Screening crystals with the half-Heusler structure by elastic constant C11

Our target is an elastic constant C11 of 64.9 GPa, within 9.0 GPa, among 15 crystals with the half-Heusler structure. The elastic constant C11 is calculated one crystal at a time with PET-OMat-S in UPET. We start from known values. Earlier calculations give the following volumes per atom:

| candidate | volume per atom (Å³) |
|---|---|
| GdNiSb | 21.90 |
| CoRuSi | 13.84 |
| HfNiGe | 16.66 |
| YbNiSb | 20.59 |
| ZrNiGe | 16.93 |
| ZrPtGe | 19.90 |
| MgMnBi | 23.95 |
| NiCuSi | 13.34 |
| MgAgSn | 23.49 |
| NbFeSb | 17.65 |
| HfNiSn | 18.94 |
| TaAlPt | 18.59 |
| IrMoSi | 16.73 |
| ZrPdGe | 19.59 |
| GaInPt | 20.58 |

The choice is guided by earlier results for crystals with the half-Heusler structure, in which those with a larger volume per atom mostly have a lower elastic constant C11.

The first candidate is TaAlPt, and its elastic constant C11 comes out as 242.0 GPa.

Since the result is above the target, we pick MgMnBi, with a larger volume per atom of 23.95 Å³. Result: 47.3 GPa.

The last two results, joined by a straight line, suggest a volume per atom of about 23.47 Å³. Nearest among the rest is MgAgSn with 23.49 Å³, and it comes out at 68.3 GPa.

That is within the tolerance, so the search is over.